### Finding the biaxial strain in the (001) plane that gives FeNiP2Br2 (Pm) a target volume per atom

At which biaxial strain in the (001) plane does the volume per atom of FeNiP2Br2 (Pm) reach 15.9 Å³, within 0.1 Å³? Calculations with PBEsol in VASP answer this. Calculations are available only at the following settings: -3.6, -2.4, -1.2 and 0 %.

The search begins at -2.4 %, with a result of 16.1 Å³. So far the result is too high. It is known that stretching a crystal usually gives it more volume. The search therefore continues with -3.6 % and obtains 15.9 Å³. Here the result meets the tolerance, and the search ends.